The question is which pressure brings the lattice parameter a of AlB5P6 (Amm2) to 6.522 Å, within 0.040 Å. Calculations with PBE+D3(BJ) in GPAW 26.7.0 answer it. Runs are available only at 0, 1.5, 3 and 6 GPa.

At 0 GPa the result is 6.804 Å. Current result: too high. Because pressure usually shortens the lattice parameters, the search moves to 1.5 GPa. Result: 6.545 Å. This meets the target of 6.522 Å within tolerance, so no further runs are needed.